The aim is to find, among 12 crystals of the Cu3Au type, a crystal whose longitudinal speed of sound is 5.05 km/s within 0.07 km/s. Each candidate is calculated in turn with SevenNet-l3i5 in SevenNet. Each candidate's volume per atom is known from earlier calculations and appears in the following table.

<table>
<tr><th>candidate</th><th>volume per atom (Å³)</th></tr>
<tr><td>Ru3Sb</td><td>15.209</td></tr>
<tr><td>ZrIr3</td><td>15.836</td></tr>
<tr><td>Mn3Sb</td><td>13.854</td></tr>
<tr><td>TiZn3</td><td>15.123</td></tr>
<tr><td>NiIr3</td><td>13.633</td></tr>
<tr><td>MnPt3</td><td>15.222</td></tr>
<tr><td>MnAg3</td><td>17.281</td></tr>
<tr><td>MnAu3</td><td>16.835</td></tr>
<tr><td>InPt3</td><td>16.657</td></tr>
<tr><td>VPd3</td><td>14.902</td></tr>
<tr><td>Au3Pt</td><td>17.337</td></tr>
<tr><td>MnCu3</td><td>12.566</td></tr>
</table>

The choice rests on earlier results for crystals of the Cu3Au type, in which a larger volume per atom mostly comes with a lower longitudinal speed of sound.

The first candidate is InPt3, and its longitudinal speed of sound comes out as 3.88 km/s. That lies below the target. Choosing a smaller volume per atom leads to VPd3, at 14.902 Å³, which gives 5.08 km/s. Its result matches the target of 5.05 km/s within the tolerance, and the search stops after two runs.